### Searching over biaxial strain in the (0001) plane for a target in-plane stress in HfSeS (P3m1)

At which biaxial strain in the (0001) plane does the in-plane stress of HfSeS (P3m1) come to -1.686 GPa, within 0.200 GPa? I answered this with PBE+D3(BJ) calculations in VASP 6.6.1. The available settings are -1, -0.5, +0.5 and +1 %. No runs are possible between or beyond these values.

I started at +1 %, which gave 1.492 GPa.

The current value is too high. More stretching needs more tensile stress, so I chose +0.5 % as the next setting. It gave 0.760 GPa.

A straight line through the last two runs reaches the target at about -1.17 %. The nearest setting available is -1 %, and it gave -1.614 GPa.

Since this lies within the tolerance, no further runs were needed. The search took three runs in total.

The runs described above appear in the table below, earliest first.

| strain (%) | in-plane stress (GPa) |
|---|---|
| 1 | 1.492 |
| 0.5 | 0.760 |
| -1 | -1.614 |